## Picking one of the films with (110) faces by its electron affinity

Using HSE06 in VASP, the electron affinity of 10 films with (110) faces is calculated one at a time until one comes to 4.33 eV, within 0.08 eV. The structures used here come from an earlier relaxation with PBE, not with the method used for these values. Here is the band gap of each candidate, as known from earlier calculations:

\begin{tabular}{lrrr}
\hline
candidate & crystal structure & film & band gap (eV) \\
\hline
GaCuSe2(110) & I-42d & 4.0 Å & 2.79 \\
SiC(110) & zinc blende & 13.9 Å, H-capped & 2.60 \\
YSc2GaN4(110) & – & 10 Å, Ga at the surface & 0.93 \\
ZnSe2(110) & Pa-3 & 6.7 Å & 1.65 \\
HfSiTe4(110) & Cmc2\_1 & 3.8 Å & 2.16 \\
BeSiN2(110) & I-42d & 5.8 Å & 4.29 \\
SiGeSn2(110) & Imm2 & 12.4 Å, H-capped & 1.14 \\
ZnTe(110) & zinc blende & 4.4 Å & 3.18 \\
AlAs(110) & zinc blende & 6.1 Å & 0.91 \\
In2Ge2O7(110) & C2/m & 10.6 Å & 3.16 \\
\hline
\end{tabular}

Earlier results for films with (110) faces show that those with a larger band gap mostly have a smaller electron affinity, so I used that to guide the choice. I started with SiC(110), which gave 3.10 eV. That is too low, so the next candidate has a smaller band gap: SiGeSn2(110), with 1.14 eV. It gave 3.83 eV. The value is too low, so the next choice was AlAs(110), whose band gap is smaller at 0.91 eV. It came out at 4.88 eV. A straight line through the last two results puts the target at a band gap of about 1.03 eV. Of the candidates left, YSc2GaN4(110) comes nearest, at 0.93 eV, and it gave 4.32 eV. That matches the target of 4.33 eV within the tolerance, so this is the crystal I was looking for. It took four runs to find it.